### Searching sheets that contain bismuth for a target ionisation energy

Here the question is which of 11 sheets that contain bismuth gives an ionisation energy of 6.4 eV. A deviation of 0.1 eV is allowed. The ionisation energy is calculated candidate by candidate, using PBE+D3 in Quantum ESPRESSO 7.5. Before these calculations, the structures were relaxed. The method for that step was PBE+D3(BJ). We start from known values. Earlier calculations give the band gap of all candidates, listed here.

```
candidate	form	band gap (eV)
BiSbTe3	2 layers	0.459
BiSbTeSe2	2 layers	0.563
Bi3SbTe6	single layer	0.936
BiI3	2 layers	2.453
LiBiCl4	single layer	2.917
Bi2Te3	2 layers	0.566
Bi2Se3	2 layers	0.497
BiSbI6	2 layers	2.215
BiSbTe2Se	2 layers	0.433
Bi2Te2S	2 layers	0.583
Bi2Te2Se	3 layers	0.386
```

For sheets that contain bismuth, earlier results link two properties. When the band gap is larger, the ionisation energy is mostly higher. The search follows this trend. The first candidate is LiBiCl4. Its ionisation energy comes out at 7.5 eV. Too high. The next candidate needs a smaller band gap. That is BiSbI6, at 2.215 eV. Its result is 6.1 eV. A linear estimate from the last two results gives a band gap of about 2.365 eV. BiI3 is nearest among those left. Its band gap is 2.453 eV, and it gives 6.4 eV. This is the crystal we were looking for.